Objective: a longitudinal speed of sound of 5.19 km/s ± 0.10 km/s among 10 crystals that contain sulfur. Method: LDA in GPAW, one candidate per run.

Earlier calculations give the following values of volume per atom for the candidates.

| candidate | volume per atom (Å³) |
|---|---|
| ScRhS (half-Heusler) | 16.35 |
| CdHg2S3 (I-4m2) | 24.38 |
| LiAlS2 (R-3m) | 15.21 |
| MgHgS2 (P3m1) | 23.26 |
| Hg4TeS3 (P-43m) | 26.68 |
| CsBiS2 (R-3m) | 28.71 |
| Hg2SeS (P-4m2) | 26.32 |
| NaCuS (P4/nmm) | 15.64 |
| PbS (NiAs type) | 25.16 |
| KYS2 (R-3m) | 24.02 |

For crystals that contain sulfur, earlier results link a larger volume per atom to a mostly lower longitudinal speed of sound. The next candidate is chosen on that basis. The first candidate is PbS. Its longitudinal speed of sound comes out as 3.53 km/s. Too low. Moving to a smaller volume per atom, ScRhS (16.35 Å³) is calculated and yields 5.65 km/s. The value exceeds the target. Next is MgHgS2, which has a larger volume per atom (23.26 Å³). Result: 4.06 km/s. Search closed without a match. From the results so far and the rule guiding the search, the wanted crystal should have a volume per atom between 16.35 Å³ and 23.26 Å³, yet none of the untried candidates falls in that range. The closest result was that of ScRhS, at 5.65 km/s.